### Screening crystals that contain selenium by density of states near the Fermi level

The task is to find, among 11 crystals that contain selenium, one with a density of states near the Fermi level of 0.75 states/eV per atom ± 0.02 states/eV per atom. Candidates are calculated one by one with rev-vdW-DF2 in VASP.

Earlier calculations provide the mean nearest-neighbour distance of every candidate. The table shows them.

| candidate | structure | mean nearest-neighbour distance (Å) |
|---|---|---|
| ReSeS | P6_3mc | 2.448 |
| PtMoTe2Se2 | P-6m2 | 2.652 |
| NbMoSe2S2 | P3m1 | 2.491 |
| HfPtTe2Se2 | P2/m | 2.657 |
| VMoTeSe3 | P3m1 | 2.553 |
| Mn2Ge2TeSe3 | Pm | 2.679 |
| Cd2SnTeSe2 | P3m1 | 2.919 |
| CdSe | NiAs type | 2.863 |
| PtReSe4 | P3m1 | 2.531 |
| TaReSe2S2 | P3m1 | 2.478 |
| Pb3SeC | P3m1 | 2.676 |

Earlier results on crystals that contain selenium give a trend. Where the mean nearest-neighbour distance is larger, the density of states near the Fermi level is mostly lower. The choice of candidate follows it.

Cd2SnTeSe2 goes first and gives 0.14 states/eV per atom. This is below the target. A candidate with a smaller mean nearest-neighbour distance is needed, and NbMoSe2S2 (2.491 Å) is chosen. It gives 0.48 states/eV per atom. The value is too low. So the next pick is ReSeS, whose mean nearest-neighbour distance is smaller, at 2.448 Å. It gives 0.76 states/eV per atom. The target is met by ReSeS, with 0.76 states/eV per atom, after three runs.